I searched for the biaxial strain in the (001) plane that gives ZnTe (zinc blende) a volume per atom of 28.445 Å³, accepting a deviation of 0.030 Å³. All runs used PBEsol with VASP. No settings other than 0, +0.75, +1.5 and +2.25 % can be used for the runs.

At 0 %, the calculation gives 27.936 Å³. Because stretching a crystal usually gives it more volume, and the current value is too low, the appropriate next step is +1.5 %. The run there gives 28.290 Å³. Linearly, the target would be reached at about +2.16 %. The nearest setting available is +2.25 %, and it yields 28.456 Å³. This agrees with 28.445 Å³ within the tolerance, so no further runs are needed.